### Identifying, among crystals of space group Pm-3m, a crystal with a given elastic constant C11

Which of 15 crystals of space group Pm-3m comes to an elastic constant C11 of 441 GPa, within 20 GPa, was determined through successive r2SCAN+rVV10 calculations in VASP, one candidate per run.

Values of the volume per atom from earlier calculations are available for all candidates and are given in the table.

```json
[
  {"candidate": "LaRh3B", "volume per atom (Å³)": 15.36},
  {"candidate": "YB6", "volume per atom (Å³)": 9.74},
  {"candidate": "Y3InO", "volume per atom (Å³)": 21.52},
  {"candidate": "Sc3PbB", "volume per atom (Å³)": 20.37},
  {"candidate": "Ca3PN", "volume per atom (Å³)": 20.75},
  {"candidate": "LuB6", "volume per atom (Å³)": 9.58},
  {"candidate": "Fe4N", "volume per atom (Å³)": 10.88},
  {"candidate": "Hf3NbO8", "volume per atom (Å³)": 10.49},
  {"candidate": "TiO", "volume per atom (Å³)": 11.12},
  {"candidate": "HfRh3B", "volume per atom (Å³)": 13.68},
  {"candidate": "Sn", "volume per atom (Å³)": 28.17},
  {"candidate": "Ca3BiN", "volume per atom (Å³)": 23.29},
  {"candidate": "La3InO", "volume per atom (Å³)": 25.97},
  {"candidate": "NbO", "volume per atom (Å³)": 12.43},
  {"candidate": "LaB6", "volume per atom (Å³)": 10.19}
]
```

In earlier results for crystals of space group Pm-3m, the elastic constant C11 mostly falls as the volume per atom rises, and this relation guided which candidate came next. The first candidate is La3InO, whose elastic constant C11 comes out as 133 GPa. As the value is below the target, HfRh3B is chosen next for its smaller volume per atom of 13.68 Å³, and it gives 450 GPa. This crystal is therefore the one that was sought, and the search ended there.